Adjusting biaxial strain in the (0001) plane to reach a target volume per atom in AlCo (R-3m)

Target: a volume per atom of 12.79 Å³ for AlCo (R-3m), within 0.02 Å³. Setting varied: biaxial strain in the (0001) plane. Method: PBE in VASP 6.6.1. Keep in mind that the calculations are available at -1, -0.5, 0, +0.5 and +1 % and at no other settings.

At 0 %, the result is 12.98 Å³.

The current value is too high, and stretching a crystal usually gives it more volume. This points to -1 % as the next setting. The run gives 12.78 Å³.

That result is close enough to the target, and the search ends.